Finding the biaxial strain in the (001) plane for a set volume per atom in WMo6 (Fmmm)

The task is to find the biaxial strain in the (001) plane that brings the volume per atom of WMo6 (Fmmm) to 15.644 Å³, within 0.020 Å³. Each run uses PBEsol in VASP. Runs are possible at 0, +0.75, +1.5 and +2.25 % only.

The first run, at 0 %, gives 15.401 Å³. The value so far is too low. Since stretching a crystal usually gives it more volume, the search moves to +0.75 %, which gives 15.528 Å³. A straight line through the last two runs reaches the target at about +1.44 %. The nearest available setting is +1.5 %, and it gives 15.656 Å³. This lies within the tolerance, so the search stops here.